For ZrHfCN (P3m1), the share of Zr replaced by Ti is sought at which the mean nearest-neighbour distance comes to 2.194 Å (within 0.004 Å). The runs use PET-OMAD-S in UPET. The accessible settings are limited to 0, 33.3, 66.7 and 100 %.

At 100 % the first run gives 2.184 Å. An extreme setting was tried first, and its value is too low. The search therefore moves to the remaining side, starting with 66.7 %, which yields 2.193 Å. This matches the target of 2.194 Å within the tolerance, so the search ends after two runs.